I look among 11 crystals that contain lithium for one with a mean nearest-neighbour distance of 2.58 Å within 0.04 Å, calculating each candidate in turn with PBE in VASP 6.6.1.

For all candidates, the mean atomic mass is known in advance:

| candidate | mean atomic mass (u) |
|---|---|
| Li2HgSi2O6 (R-3) | 33 |
| Li2Bi (cubic Laves) | 74 |
| Li2CS3 (C2/m) | 20 |
| LiNb (CsCl type) | 50 |
| CaLiAlCu (F-43m) | 34 |
| Li2TiNb (P4/mmm) | 39 |
| Rb3NaLi4S4 (P-43m) | 36 |
| Li4In2SnPb (R-3m) | 73 |
| LiCd5Ag6Sn4 (Fmm2) | 106 |
| CaLiAlP2 (Pmmm) | 27 |
| Li2Be2GeS (P4mm) | 23 |

For crystals that contain lithium, a higher mean atomic mass has mostly gone with a larger mean nearest-neighbour distance in earlier results, and this guided my choice. I start with Li2TiNb, whose mean nearest-neighbour distance comes out at 2.72 Å. To bring the value down, I pick CaLiAlP2, with a lower mean atomic mass (27 u), and get 2.56 Å. This crystal meets the target of 2.58 Å, which ends the search.